The question addressed here is what strain along [100] under uniaxial stress gives Si3Ge3N8 (Imm2) a density of 5.40 g/cm³, within 0.01 g/cm³. It is answered by a sequence of PET-OMat-S calculations in UPET 0.3.1. Calculations are available only at the following settings: -4.5, -3, -1.5 and 0 %.

Starting at 0 %, the value obtained is 5.29 g/cm³. So far the result is too low. It is known that stretching a crystal usually lowers its density. The search therefore moves to −1.5 %, which yields 5.34 g/cm³. From the last two runs, a linear estimate puts the target at about −3.3 %. Of the settings available, −3 % lies closest, and there the result is 5.39 g/cm³. This lies within the tolerance around the target of 5.40 g/cm³, and the search ends after three runs.